One candidate at a time, r2SCAN calculations in VASP are used to find which of 15 crystals of space group Cc reaches a band gap of 1.1 eV, to within 0.1 eV. From earlier calculations, the mean nearest-neighbour distance is available for every candidate. These values are tabulated below.

```
candidate,mean nearest-neighbour distance (Å)
SiGeSnTe6,2.62
Mg2TiGeO6,1.82
Ga2TeSeS,2.39
SiGeSnSe6,2.34
YNbMn2O6,1.99
YZnSiN3,1.86
SiGeSnO6,1.72
Ga2InAsP2,2.41
AlGaInSb3,2.69
SiGeSnS6,2.19
Zn4Se3S,2.39
Al3GaSb4,2.67
SbNO,1.94
Nb2AsP,2.56
In2CdSnAs3P,2.59
```

For crystals of space group Cc, a larger mean nearest-neighbour distance has mostly been found together with a smaller band gap in earlier results. The next candidate was selected on this basis. First run, Mg2TiGeO6: band gap 4.3 eV. The value exceeds the target. A larger mean nearest-neighbour distance is chosen, that of Al3GaSb4 (2.67 Å), giving 1.1 eV. This crystal is the one sought, and the search ends here.